Screening crystals that contain nickel for a target value of density

This section follows a search among 12 crystals that contain nickel for a density of 8.67 g/cm³, within 0.20 g/cm³, in which the candidates are calculated one at a time with PBE in VASP 6.6.1.

The table below lists the mean atomic mass, already known, for each of the candidates.

\begin{tabular}{lrr}
\hline
candidate & structure & mean atomic mass (u) \\
\hline
CoNiSiGe & P2\_1 & 54.6 \\
CoNiCu2 & P4mm & 61.2 \\
Fe3Ni3Pt2 & P-4m2 & 91.7 \\
NiRuGe2 & P4/mmm & 76.3 \\
CrNi3 & R-3m & 57.0 \\
MnFe2Ni2 & I4mm & 56.8 \\
In4Ni3Pt & R3 & 103.8 \\
Ni2PdPt & R-3m & 104.7 \\
NiIr11 & P-6m2 & 181.1 \\
Al4CoNi2Ru & R-3m & 48.2 \\
NbNi3 & Pmmn & 67.2 \\
ScNi5 & P6/mmm & 56.4 \\
\hline
\end{tabular}

Previous calculations on crystals that contain nickel indicate that the density is mostly higher where the mean atomic mass is higher. This relation, limited to crystals that contain nickel, is used to choose the next candidate.

A first calculation, for NiIr11, gives 21.00 g/cm³. The value is above the target, and the next candidate is therefore CoNiCu2, whose mean atomic mass of 61.2 u is lower. Its result is 8.90 g/cm³. On a linear estimate from the last two results, the target corresponds to a mean atomic mass of roughly 58.9 u. The closest remaining candidate is CrNi3, at 57.0 u, which yields 8.60 g/cm³. The value lies within the tolerance, so this is the crystal the search was meant to find.